At what biaxial strain in the (0001) plane does HfTi4N5 (R-3m) attain a density of 7.370 g/cm³, to within 0.020 g/cm³? Calculations with PET-OMAD-S in UPET are used to answer this. Calculations are available only at the following settings: -2, -1, 0, +1 and +2 %.

The initial setting is 0 %. This gives 7.524 g/cm³. So far the value is too high. It is known that stretching a crystal usually lowers its density. The search therefore moves to +1 %, and the result is 7.439 g/cm³.

A linear estimate from the last two runs places the target near +1.8 %. The closest setting available is +2 %, which yields 7.358 g/cm³. The result lies within the tolerance, so the search is concluded.